## Finding the share of Se replaced by S that gives As2Se3 (single layer) a target effective hole mass

We ask at which share of Se replaced by S the effective hole mass of As2Se3 (single layer) reaches 0.51 mₑ, within 0.01 mₑ. We answer this with revTPSS calculations in VASP 6.6.1. Structural relaxation preceded these calculations and used PBEsol. Calculations are available only at 0, 33.3, 50, 83.3 and 100 %.

The first run, at 33.3 %, gives 0.39 mₑ. The first value is too low. To learn which way to move, we run at 0 %. This gives 0.38 mₑ.

The previous step increased the distance to the target. We therefore try 50 % on the other side. The result is 0.51 mₑ. This is within the tolerance, so no further run is needed.